Protocol: the strain along [110] under uniaxial stress needed for a target mean nearest-neighbour distance of TiNbPb2O6 (P4/mmm)

Aim: the strain along [110] under uniaxial stress that brings the mean nearest-neighbour distance of TiNbPb2O6 (P4/mmm) to 2.1289 Å, within 0.0005 Å. Method: PBEsol in VASP. My calculations are restricted to the settings -4.5, -3, -1.5 and 0 %, so I cannot evaluate any value in between.

I start at −3 %. The result is 2.1265 Å. So far the value is too low. It is known that stretching a crystal usually moves its atoms apart. I therefore choose −1.5 % as the next setting and obtain 2.1290 Å. With this the target is met, and I close the search after two runs.